We seek, among 15 point defects in crystals that contain silicon, a crystal whose maximum gap near the Fermi level equals 1.7 eV to within 0.1 eV, calculating the maximum gap near the Fermi level of each candidate in turn with GPAW 26.7.0 using PBEsol. The table below lists the distance to the site's neighbours of each candidate, taken from earlier calculations.

```
candidate   crystal structure                                                                defect  mean distance to neighbours (Å)
ZrSiC2                    R3m  As-doped, +3.6% biaxial strain in the (0001) plane, cell of 28 atoms                             2.36
Si3Ge3N8                   Cc                                             C-doped, cell of 28 atoms                             1.86
ZnSiN2                   P3m1                     25% In, −0.75% biaxial strain in the (0001) plane                             2.09
ZnSiO3                    R32                                                                25% Al                             1.93
SiGe5N8                 F-43m                                             S-doped, cell of 28 atoms                             2.30
SiGe3Sn2N8                 Cm                                            Sb-doped, cell of 28 atoms                             2.09
SiGe3C4                 P-43m                                            In-doped, cell of 32 atoms                             2.16
SiGeO4                   Cmmm                                             F-doped, cell of 24 atoms                             2.05
SiGe5                  C222_1                                             B-doped, cell of 24 atoms                             2.13
SiSnC2                   P3m1                                            Pb-doped, cell of 48 atoms                             2.19
TiSiC2                   P3m1                                            Bi-doped, cell of 36 atoms                             2.22
Si3Ge                   P-4m2                                            As-doped, cell of 32 atoms                             2.43
SiGe3O8                  Cmmm                                            In-doped, cell of 24 atoms                             2.07
CdCu2SiSe4                I-4                                            Ag-doped, cell of 32 atoms                             2.56
SiC                      P3m1                                            Sb-doped, cell of 40 atoms                             2.06
```

For point defects in crystals that contain silicon, earlier results show that the distance to the site's neighbours and the maximum gap near the Fermi level mostly move in opposite directions, with a larger distance to the site's neighbours usually coinciding with a smaller maximum gap near the Fermi level, and the search made use of this.

The search starts with S-doped SiGe5N8, for which the calculation gives 0.6 eV.

Too low a result leads next to Sb-doped SiC, whose distance to the site's neighbours of 2.06 Å is smaller, and the calculation gives 1.6 eV.

This value matches the target of 1.7 eV within the tolerance, so this crystal is the one sought.